### Target density of Li2Mn3NiO8 (R-3m): scan over biaxial strain in the (0001) plane

Calculations with PBE in the unnamed code were run for Li2Mn3NiO8 (R-3m) to find the biaxial strain in the (0001) plane giving a density of 4.394 g/cm³, within 0.006 g/cm³. Calculations were possible only at -1, -0.5, 0, +0.5 and +1 %, so the search was restricted to these settings.

Starting at 0 %, the calculation returned 4.350 g/cm³.

The result was too low, and it is known that stretching a crystal usually lowers its density. The search therefore moved to −1 %, which gave 4.410 g/cm³.

A linear estimate from the last two runs put the target at about −0.73 %, so we ran at −0.5 %, the closest setting available. It gave 4.380 g/cm³.

We found no available setting that gave 4.394 g/cm³ within the tolerance. The target fell between the results of the adjacent settings −1 % and −0.5 %, with −0.5 % the closer at 4.380 g/cm³. A linear estimate put the crossing near −0.73 %.

For reference, the runs described above are given below in the order in which they were performed.

```
strain (%)  density (g/cm³)
0                     4.350
−1                    4.410
−0.5                  4.380
```